Which biaxial strain in the (001) plane gives Ga2O3 (C2/m) a density of 5.97 g/cm³ within 0.02 g/cm³? Runs with PBEsol in the unnamed code answer this. Runs are possible only at -2, -1, 0, +1 and +2 %.

The first run, at 0 %, gives 5.90 g/cm³.
The result is too low, and stretching a crystal usually lowers its density. The search therefore continues with -2 %, giving 6.05 g/cm³.
A straight line through the last two runs reaches the target at about -0.9 %. The nearest available setting, -1 %, gives 5.97 g/cm³.
That matches 5.97 g/cm³ within tolerance, and the search stops here, after three runs.

The runs described above, in order:

```
strain (%)  density (g/cm³)
0                      5.90
-2                     6.05
-1                     5.97
```